## A target effective hole mass among single layers

Question: which of 8 single layers has an effective hole mass of 0.21 mₑ, within 0.01 mₑ? The effective hole mass is calculated with PBE in PySCF, one candidate at a time. The geometries come from a prior relaxation with PBEsol. The minimum direct gap of each candidate is known from earlier calculations and listed below.

```
candidate	minimum direct gap (eV)
Ge4TeSeS2	0.954
Sn4TeSeS2	0.878
AlGaTl2Te2Se2	0.837
W3MoTe8	1.209
Sn2Se3S	0.953
W2Se3S	1.731
Mo2Se3S	1.617
Pb4TeSeS2	1.194
```

In earlier results for single layers, minimum direct gaps and effective hole masses mostly rise together. A larger minimum direct gap thus suggests a larger effective hole mass.

The first candidate is Mo2Se3S. Its effective hole mass comes out as 0.64 mₑ.

To lower the result, the next crystal has a smaller minimum direct gap: Sn4TeSeS2, 0.878 eV, giving 0.15 mₑ.

A straight line through the last two results puts the target at a minimum direct gap of about 0.968 eV. Of those left, Ge4TeSeS2 (0.954 eV) is nearest and gives 0.18 mₑ.

The result is below the target. A larger minimum direct gap is needed, so Pb4TeSeS2 (1.194 eV) comes next and gives 0.21 mₑ.

Pb4TeSeS2 gives 0.21 mₑ and meets the target. In all, four runs were needed.